Tuning of AlAgPt2Mo12 (P2/m) toward a target mean nearest-neighbour distance by means of the biaxial strain in the (010) plane

Runs at different values of the biaxial strain in the (010) plane were performed with MACE-MPA-0 in MACE in order to bring the mean nearest-neighbour distance of AlAgPt2Mo12 (P2/m) to 2.5251 Å, within 0.0020 Å. Runs can be carried out at -3, -2, -1 and 0 % and at no other settings.

At 0 %, a value of 2.5356 Å is obtained. Because stretching a crystal usually moves its atoms apart, and the current value is too high, the search was moved to -2 %. There, 2.5139 Å was obtained. A straight line through the last two results reaches the target at about -1.0 %. The nearest available setting, -1 %, gives 2.5250 Å. Since the deviation from 2.5251 Å is within the tolerance, this setting was accepted and the search was terminated after three runs.